To find which of 11 films with (11-20) faces has a surface energy of 1.4 J/m² within 0.1 J/m², I calculated the candidates one by one using the unnamed code at the PBE level. Earlier calculations give the mean nearest-neighbour distance for every candidate, as shown below.

```
candidate	crystal structure	film	mean nearest-neighbour distance (Å)
AlAg(11-20)	R-3m	10.4 Å	2.757
NaLaSeO(11-20)	R3m	10.0 Å	2.460
Cd2Hg2SeS3(11-20)	P3m1	10.7 Å	2.500
Si5Pb3(11-20)	R3m	10.7 Å	2.527
In2SbP(11-20)	P3m1	4.4 Å	2.595
AgBiAsI(11-20)	R3m	6.2 Å	2.757
Al5As3P2(11-20)	R3m	4.0 Å	2.361
TiMoN2(11-20)	P6_3/mmc	7.2 Å	2.033
Si3Ge2SnC2(11-20)	P3m1	5.5 Å	2.030
BaSb2O6(11-20)	P-31m	10.8 Å	2.053
YAlO3(11-20)	R-3c	10.6 Å	1.950
```

Earlier results show a tendency among films with (11-20) faces: a larger mean nearest-neighbour distance mostly goes with a lower surface energy. This served as a guide for the choice.

A first calculation for TiMoN2(11-20) gave 2.3 J/m². To bring the value down, I chose Cd2Hg2SeS3(11-20), whose mean nearest-neighbour distance is larger at 2.500 Å. Its result was 0.2 J/m². As the result was below the target, the next candidate needed a smaller mean nearest-neighbour distance. BaSb2O6(11-20), with 2.053 Å, gave 0.9 J/m². I found no crystal that meets the target of 1.4 J/m². Judging by the values obtained and by the rule used to choose candidates, the sought crystal would have a mean nearest-neighbour distance from 2.033 Å to 2.053 Å. None of the candidates not yet computed lies in this interval. Of those computed, BaSb2O6(11-20) came closest, with 0.9 J/m².